For FeCo2NiB4 (Pm), the task is to find the biaxial strain in the (100) plane at which the maximum atomic spin moment comes to 0.47 μB, give or take 0.01 μB. The runs were done with revPBE in SIESTA. The structures were not relaxed with the same method. That step had been done with PBE beforehand. Keep in mind that we can only run the calculations at -4.5, -3, -1.5 and 0 %, so the answer has to be one of those settings.

Starting at 0 %, the value is 0.59 μB. Starting at an extreme setting has a useful consequence here: the value was too high, so every remaining candidate lies on the same side. The next run used −1.5 % and returned 0.53 μB. A linear estimate from the last two runs suggests −3.0 %. I ran the nearest available setting, −3 %, and got 0.46 μB. So −3 % does it, with 0.46 μB against a target of 0.47 μB. In total the search needed three runs.

Here are the same runs again as a table, in the order they were done.

| strain (%) | max. spin moment of an atom (μB) |
|---|---|
| 0 | 0.59 |
| −1.5 | 0.53 |
| −3 | 0.46 |